At which biaxial strain in the (001) plane does the volume per atom of Ti7NiSi8 (Pm) come to 14.385 Å³, within 0.040 Å³? This was determined from SevenNet-l3i5 calculations performed in SevenNet. Runs are available at -2.4, -1.2, 0, +1.2 and +2.4 % and at no other settings.

We began at 0 %, which yielded 14.592 Å³. The current result was too high, and given that stretching a crystal usually gives it more volume, the appropriate next setting was -1.2 %. This run returned 14.390 Å³. The result is within the tolerance, and no further runs were needed. In total the search took two runs.